The question is at which biaxial strain in the (100) plane the density of YVO4 (I4_1/amd) reaches 4.17 g/cm³, within 0.01 g/cm³. I answered it with calculations using r2SCAN in VASP. Runs were only possible at -2, -1, 0, +1 and +2 %, so the answer is limited to those points.

A first run at −1 % yields 4.29 g/cm³. So far the result is too high, and stretching a crystal usually lowers its density. That points to +1 %, and running it gave 4.17 g/cm³. With that, the target is met within tolerance and no further runs are needed.